Search for the biaxial strain in its plane at which LaI2 (single layer) reaches a given density of states near the Fermi level

Task: find the biaxial strain in its plane at which the density of states near the Fermi level of LaI2 (single layer) reaches 0.450 states/eV per atom, within 0.004 states/eV per atom. Each run calculates the density of states near the Fermi level with PW91 in SIESTA. Each run must use one of the following settings: 0, +0.8, +1.6 and +3.2 %.

The first run, at +0.8 %, gives 0.431 states/eV per atom. The result lies below the target, and a single run gives no direction. The run at +3.2 % gives 0.494 states/eV per atom. The last two runs give a linear estimate of about +1.52 %, so the next run is at +1.6 %, the nearest available setting. It gives 0.451 states/eV per atom. The tolerance is met, which completes the search after three runs.

The complete list of runs, in chronological order, is as follows.

| strain (%) | DOS within 0.2 eV of the Fermi level (states/eV per atom) |
|---|---|
| 0.8 | 0.431 |
| 3.2 | 0.494 |
| 1.6 | 0.451 |